Using PET-MAD-S 1.6 in UPET, the mean nearest-neighbour distance of SrZn2Sb2 (P-3m1) is calculated at several values of the strain along [1-100] under uniaxial stress until it comes to 2.8253 Å, within 0.0030 Å. Only the following settings can be run: -1.2, 0, +1.2 and +2.4 %.

Starting at +1.2 %, the value comes out as 2.8380 Å. Current value: too high. Because stretching a crystal usually moves its atoms apart, the search moves toward -1.2 %. Result: 2.8176 Å. The linear estimate from the last two runs is about -0.3 %. The nearest setting that can be used is 0 %. It gives 2.8337 Å. Result: no setting found. Between -1.2 % and 0 % there is no further setting to try, and the target 2.8253 Å lies between their results without either being within the tolerance. Closest: -1.2 %, 2.8176 Å. Estimated crossing by a straight line: about -0.6 %.